A search among lead-doped crystals that contain silicon for a prescribed gap between filled and empty levels

Which of 9 lead-doped crystals that contain silicon has a gap between filled and empty levels of 0.7 eV, to within 0.1 eV? To answer this, candidates are calculated one after another with r2SCAN in VASP. The candidates and their distance to the site's neighbours, as known from earlier calculations, are given in the table below.

```
candidate  crystal structure                      defect  mean distance to neighbours (Å)
SiSn6O8                F-43m  Pb-doped, cell of 30 atoms                             2.23
Si                   diamond  Pb-doped, cell of 54 atoms                             2.56
SrSi2                 P4_132  Pb-doped, cell of 24 atoms                             2.70
Al2SiO5                  P-1  Pb-doped, cell of 32 atoms                             2.24
Si4GeSnC4                I-4  Pb-doped, cell of 40 atoms                             2.43
HfSiO4              I4_1/amd  Pb-doped, cell of 36 atoms                             2.25
Si6GeC5                 P31m  Pb-doped, cell of 36 atoms                             2.26
Sc2Si2O7                C2/m  Pb-doped, cell of 33 atoms                             2.38
Ag2SiTe3              Cmc2_1  Pb-doped, cell of 36 atoms                             3.16
```

Since earlier results for lead-doped crystals that contain silicon show a smaller gap between filled and empty levels mostly where the distance to the site's neighbours is larger, the candidates are chosen with this in view.

The search begins with Pb-doped Ag2SiTe3, which gives 0.0 eV. This is too low, so a crystal with a smaller distance to the site's neighbours is taken next. The choice is Pb-doped SrSi2, with a distance to the site's neighbours of 2.70 Å, and it gives 0.0 eV. The value is below the target. A smaller distance to the site's neighbours is therefore sought, and Pb-doped Si4GeSnC4 (2.43 Å) is calculated next, giving 1.0 eV. A linear estimate from the last two results places the target near a distance to the site's neighbours of 2.51 Å. The nearest remaining candidate is Pb-doped Si, with 2.56 Å, which yields 0.7 eV. The search among the crystals is therefore complete, with this crystal meeting the target of 0.7 eV.